Finding the pressure that gives NaZn2 (P6/mmm) the wanted lattice parameter c

We want to find the pressure at which NaZn2 (P6/mmm) has a lattice parameter c of 2.77 Å, within 0.02 Å. The runs are done with PBEsol in VASP 6.6.1. Keep in mind that calculations are available only at 0, 4, 8 and 16 GPa, so the answer has to be one of these settings.

We start at 0 GPa and obtain 2.95 Å.

So far the result is too high. Recall that pressure usually shortens the lattice parameters. Following that, we try 4 GPa next and obtain 2.78 Å. This is within the tolerance, so the search stops here.